Among 12 crystals that contain nitrogen, the one with a density of 2.8 g/cm³, within 0.2 g/cm³, was sought. The density was calculated for one candidate at a time at the LDA level with the unnamed code.

The table below summarizes the mean atomic mass of the candidates, which was known prior to the search.

```
candidate  structure  mean atomic mass (u)
Sc3GaInN5        R3m                    39
Al2PN            R3m                    25
Li2SN2O5          C2                    15
ZrVSiN           R3m                    46
In3BN4          P3m1                    51
ZrMoSiN          R3m                    57
HfTi3N4        Pm-3m                    47
VWCN          Pmn2_1                    65
Si2GeN4           P1                    26
Al3InN4        Pm-3m                    31
NbN            P-62m                    53
In4PN3         P-43m                    67
```

Candidates were selected with the help of earlier results for crystals that contain nitrogen, which show that a higher mean atomic mass mostly coincides with a higher density.

A value of 6.9 g/cm³ was obtained for the first candidate, ZrMoSiN. As the value was too high, Al3InN4 was taken next because of its lower mean atomic mass of 31 u. A value of 5.6 g/cm³ was obtained. This result is too high, so a crystal with a lower mean atomic mass was chosen next: Al2PN, whose mean atomic mass is 25 u. It gave 2.8 g/cm³. Agreement within the tolerance was thereby obtained, and the search among the crystals was ended after three runs.